For AlCuO2 (P6_3/mmc), we look for the biaxial strain in the (11-20) plane that gives a minimum optical phonon frequency of 58 cm⁻¹ within 2 cm⁻¹. The minimum optical phonon frequency is calculated with r2SCAN+D3(BJ)-ATM, using the unnamed code. The available settings are -3.6, -2.4, -1.2 and 0 %. Values between them cannot be run.

Run 1 is at 0 % and gives 76 cm⁻¹. The result of the first run, made at the edge of the range of settings, was above the target. This leaves settings on one side only. Of these, -1.2 % is run next, with the result 69 cm⁻¹. A linear estimate from the last two runs puts the target near -3.1 %. We use the closest available setting, -3.6 %. It gives 45 cm⁻¹. The linear estimate from the last two runs is about -2.3 %. At -2.4 %, the nearest available setting, the result is 59 cm⁻¹. No further runs are needed, because this value is within the tolerance. In total, the search took four runs.